The aim is to establish, by rev-vdW-DF2 calculations in VASP, the biaxial strain in the (0001) plane at which the volume per atom of ScGe2SbSe5 (P3m1) equals 23.879 Å³ to within 0.030 Å³. Calculations can only be run at the following settings: -2.25, -1.5, -0.75 and 0 %.

A first calculation at 0 % yields 24.126 Å³. Because stretching a crystal usually gives it more volume, a value that is too high points towards -0.75 %. That setting is run next and yields 23.900 Å³. That lies within tolerance, and no further runs are needed.